Among 13 films that contain niobium, the one with a work function of 4.17 eV, within 0.06 eV, is sought. The work function is calculated with r2SCAN in VASP 6.6.1 for one candidate at a time. For each candidate, the mean nearest-neighbour distance obtained in earlier calculations is shown below.

| candidate | crystal structure | film | mean nearest-neighbour distance (Å) |
|---|---|---|---|
| NbSi2(0001) | P6_222 | 6.6 Å | 2.582 |
| Ta2NbSi6(001) | C222 | 6.6 Å | 2.600 |
| ZrTiNbN3(010) | Imm2 | 4.4 Å | 2.152 |
| NbMo2(10-10) | P-3m1 | 3.9 Å | 2.453 |
| TaNbAsP(010) | Imm2 | 10.2 Å | 2.523 |
| TaNbSe8(100) | P422 | 17.6 Å | 2.570 |
| NbW(010) | Cmme | 9.1 Å | 2.736 |
| TaNbC(11-20) | P3m1 | 4.7 Å | 2.099 |
| HfNbO4(100) | P-42_1m | 7.2 Å | 1.941 |
| Nb2VCN2(110) | I4/mmm | 6.5 Å | 2.071 |
| Nb3MoCN2(100) | I4mm | 6.5 Å | 2.094 |
| Ta2NbP3(10-10) | P-62m | 14.8 Å | 2.504 |
| HfTaNbC3(010) | Imm2 | 9.0 Å | 2.168 |

The choice of candidates is guided by earlier results for films that contain niobium, in which a larger mean nearest-neighbour distance mostly goes with a larger work function.

The first candidate is TaNbC(11-20), for which a work function of 3.46 eV is obtained.

A larger mean nearest-neighbour distance is sought in the next candidate because the last result lies below the target. This leads to NbMo2(10-10), with 2.453 Å, which gives 4.21 eV.

The target is thereby met within the tolerance, and this crystal is taken as the one looked for.